Reaching a set Fermi velocity in Ru (hcp) by varying the shear strain between [11-20] and [1-100]

The question is which shear strain between [11-20] and [1-100] gives Ru (hcp) a Fermi velocity of 7.06 ×10⁵ m/s, to within 0.01 ×10⁵ m/s. I answered it with LDA calculations in SIESTA. Runs are only available at 0, +2.25, +4.5 and +6.75 %.

I started at 0 % and got 7.16 ×10⁵ m/s. The value from the first run, at the edge of the available settings, is too high. That leaves one direction only, and +2.25 % gives 7.13 ×10⁵ m/s. Drawing a straight line through the last two results gives about +7.5 %. At +6.75 %, the closest setting, the result is 6.97 ×10⁵ m/s. The last two runs, joined by a straight line, put the target near +4.2 %. The closest available, +4.5 %, gives 7.06 ×10⁵ m/s. That is within the tolerance, so the search stops here.